This section determines the pressure at which CdS (P6_3mc) has a density of 4.924 g/cm³, within 0.008 g/cm³, using Stillinger-Weber in LAMMPS. Runs are restricted to 0, 0.5, 1 and 1.5 GPa, and no intermediate settings can be computed.

Starting at 0 GPa, the calculation yields 4.831 g/cm³. It is known that pressure raises the density. As the current value is too low, the next setting is 0.5 GPa, and it gives 4.870 g/cm³. Drawing a straight line through the last two results puts the target near 1.19 GPa, so the next run is at 1 GPa. It gives 4.908 g/cm³. Since the last step did not go far enough, 1.5 GPa is tried next, giving 4.947 g/cm³. Here no available setting meets the tolerance. The target of 4.924 g/cm³ falls between the results for the adjacent settings 1 GPa and 1.5 GPa. The closest result is 4.908 g/cm³, from 1 GPa. On a straight line between the two, the target would lie at about 1.21 GPa.